# Finding a target mean nearest-neighbour distance among crystals of three elements

PBE calculations in CP2K 2026.2 are used to find, among 13 crystals of three elements, one with a mean nearest-neighbour distance of 1.916 Å. A result within 0.030 Å counts as a match. Candidates are calculated one by one.

The mean atomic mass is available for all candidates before the search. The list follows.

```
candidate         structure  mean atomic mass (u)
HfTi2N3                Immm                    53
Sr3Mo2O7             I4/mmm                    47
Y2ZnSe4              spinel                    80
Al3Cu2Pt               Fmm2                    67
WSiN2                  P3m1                    60
Pb3SeS2               P-3m1                   127
Hf3W2Si3           P6_3/mcm                   123
TiNb2Ru3             P4/mmm                    89
Si4PbC5                P3m1                    38
CaTiO3     cubic perovskite                    27
HfNbGa6                C2/m                    86
ScBiO3     cubic perovskite                    60
LaSiGe             P6_3/mmc                    80
```

Earlier data on crystals of three elements link the mean atomic mass to the mean nearest-neighbour distance. A higher mean atomic mass there mostly means a larger mean nearest-neighbour distance. This directs the search.

The first candidate is HfTi2N3. Its mean nearest-neighbour distance comes out at 2.152 Å. The result is above the target. The next candidate should have a lower mean atomic mass. Si4PbC5, at 38 u, gives 1.912 Å. The crystal meets the target. No further candidates are needed.